Searching crystals of three elements for a target minimum direct gap

Among 9 crystals of three elements, one with a minimum direct gap of 2.56 eV (tolerance 0.09 eV) is wanted. Candidates are calculated singly with PBEsol+D3(BJ) in VASP 6.6.1.

For each candidate, the volume per atom is already known from previous calculations:

```
candidate          volume per atom (Å³)
Al2BAs3 (P3m1)                     19.3
Al4As3P (Amm2)                     21.7
AlGa2P3 (P6_3mc)                   19.7
In2AsP (R3m)                       26.0
Mg2SbN3 (Cmc2_1)                   13.2
AlGa2As3 (P6_3mc)                  22.1
AlGa2N3 (P6_3mc)                   10.9
SiGe2C3 (P3m1)                     11.3
ZnSnO3 (R3c)                       11.1
```

Previous results for crystals of three elements show volume per atom and minimum direct gap moving in opposite directions in most cases, with a larger volume per atom usually paired with a smaller minimum direct gap. This guides the selection. The search begins with Al4As3P, whose minimum direct gap is 1.24 eV. Too low. The next candidate, Mg2SbN3, has a smaller volume per atom of 13.2 Å³ and gives 1.48 eV. Below the target, so the search turns to a smaller volume per atom. ZnSnO3, at 11.1 Å³, yields 1.29 eV. This runs against the rule of thumb. The result for ZnSnO3 lies further from the target, so the volume per atom does not tell the whole story. Since the value is too low, we choose AlGa2N3, whose volume per atom is smaller at 10.9 Å³. The result is 2.60 eV. The search therefore ends here, with this crystal as the one sought.